At which thickness of a film with (11-20) faces does the surface energy of MgCu3 (R-3m) come to 1.170 J/m², to within 0.009 J/m²? Calculations with PBEsol in Quantum ESPRESSO are used to answer this. Calculations are available only at the following settings: 4.1, 5.4, 6.8 and 8.1 Å.

The initial setting is 4.1 Å, and the corresponding result is 1.261 J/m². At the extreme setting used first, the value was too high. This leaves only the settings on one side to be tried. The run at 6.8 Å gives 1.132 J/m². The target thus lies between the results at 4.1 Å and 6.8 Å, so the next run is made at 5.4 Å, between the two. It gives 1.164 J/m². This lies within the tolerance around the target of 1.170 J/m², and the search ends after three runs.